We want to find the biaxial strain in its plane at which Sn2TeSe (single layer) attains a minimum direct gap of 1.386 eV, to within 0.010 eV. This is done with a series of calculations using HSE12s in VASP. The structures used here were not relaxed with the same method but had been relaxed beforehand with HSE06. The calculations, however, can only be carried out at -1, 0, +1 and +2 %, and at no other settings.

We begin at 0 %, where the calculation yields 1.213 eV. Because the value falls short of the target and one point alone does not reveal the trend, we add a run at +1 %, which yields 1.296 eV. If the last two results are joined by a straight line, the target falls at about +2.1 %. The closest setting on offer is +2 %, which gives 1.383 eV. Since this is within the tolerance, no further runs are needed, and the search ends after three runs.